The question is which of 11 crystals of space group I-4 reaches an effective hole mass of 1.0 mₑ, with a tolerance of 0.1 mₑ. LDA calculations in SIESTA 5.4.2 test one candidate at a time.

The following values of minimum direct gap for the candidates come from earlier calculations.

| candidate | minimum direct gap (eV) |
|---|---|
| ZrHfSn2O8 | 3.15 |
| CuAg2PS4 | 1.31 |
| LiGeBS4 | 2.66 |
| Zn2SiSnP4 | 1.43 |
| Li2CuPS4 | 2.03 |
| In2CdTe4 | 0.70 |
| BaW2PbO8 | 3.71 |
| Zn4SiGeO8 | 2.59 |
| AlGaCu2Te4 | 0.78 |
| Cd5Te4Se | 0.63 |
| Ga2CdTe4 | 1.04 |

Earlier results for crystals of space group I-4 show that those with a larger minimum direct gap mostly have a larger effective hole mass, and this guides the choice.

The first candidate is Ga2CdTe4, and its effective hole mass comes out as 0.2 mₑ. That is too low, so a crystal with a larger minimum direct gap comes next: Li2CuPS4, with 2.03 eV. It gives 1.0 mₑ. This crystal meets the target within the tolerance, which ends the search.